Which of these 10 crystals of space group R3m that contain arsenic reaches a minimum optical phonon frequency of 21.73 cm⁻¹? A miss of up to 1.00 cm⁻¹ is allowed. We compute the minimum optical phonon frequency of one candidate after another, using PET-OMat-S in UPET.

We start from known values. Earlier calculations give the bulk modulus listed here for each candidate.

| candidate | bulk modulus (GPa) |
|---|---|
| Al4SbAs2P | 63.1 |
| AlIn6Sb3As4 | 43.2 |
| CrCuAsI | 50.9 |
| Al4CoAs4Se | 60.8 |
| ZnAl4As4Se | 63.5 |
| Al5Sb3As2 | 54.8 |
| Ga4SbAs2P | 55.7 |
| In4SbAs2P | 45.3 |
| Ga3In4Sb6As | 40.3 |
| Al6GaSb2As5 | 58.7 |

For crystals of space group R3m that contain arsenic, earlier results link bulk modulus and minimum optical phonon frequency. Where the bulk modulus is higher, the minimum optical phonon frequency is mostly higher too. That steers the search.

First up is Al6GaSb2As5, with a result of 34.50 cm⁻¹. A lower bulk modulus should bring the value down. So we try In4SbAs2P, at 45.3 GPa. The result is 28.84 cm⁻¹. Too high. The next candidate should have a lower bulk modulus. We take Ga3In4Sb6As (40.3 GPa), which gives 21.14 cm⁻¹. The search ends here. This crystal is the one.